This entry records a search for the pressure at which GaBSbN (P3m1) has a lattice parameter c of 20.1288 Å, to within 0.0200 Å. All runs use rev-vdW-DF2 in VASP. It should be recorded that runs were possible at 0, 1.5, 3 and 4.5 GPa and at no other settings.

The series began at 1.5 GPa, with a result of 19.9811 Å.

The present result is too low, and because pressure usually shortens the lattice parameters, the appropriate side of the range is clear. The next run, at 0 GPa, returned 20.1390 Å.

This result falls within the accepted tolerance around the target of 20.1288 Å. No further setting was tested.